# Searching films with (110) faces for a wanted value of surface energy

The target was a surface energy of 0.81 J/m², with a tolerance of 0.09 J/m², and the candidates were 14 films with (110) faces. Each run used PBE in Quantum ESPRESSO and covered a single candidate.

The mean nearest-neighbour distance of each candidate was already known from earlier calculations and is listed below.

```
candidate,crystal structure,film,mean nearest-neighbour distance (Å)
CoMoSi(110),half-Heusler,9.8 Å,2.33
MgO(110),rock salt,6.0 Å,2.01
TiC(110),rock salt,19.9 Å,2.13
LuScP2(110),P4/mmm,8.2 Å,2.66
KCl(110),rock salt,11.3 Å,3.11
ZrN(110),rock salt,8.1 Å,2.19
TiNiWMo(110),F-43m,4.4 Å,2.49
ScN(110),rock salt,6.4 Å,2.08
CaB6(110),Pm-3m,8.8 Å,1.85
VCo2Si(110),Heusler,6.0 Å,2.38
Fe3Co2Ni(110),P4/mmm,4.1 Å,2.37
LuN(110),rock salt,10.1 Å,2.21
LuSe(110),rock salt,4.0 Å,2.69
VNiSi(110),half-Heusler,9.7 Å,2.32
```

Earlier data on films with (110) faces showed a larger mean nearest-neighbour distance mostly paired with a lower surface energy. The next candidate was chosen with this in mind.

Starting with ScN(110), we found a surface energy of 2.48 J/m². The last value exceeded the target, so LuSe(110), with its larger mean nearest-neighbour distance of 2.69 Å, was calculated next, giving 0.83 J/m². This crystal fell within the tolerance, so the search was complete after two runs.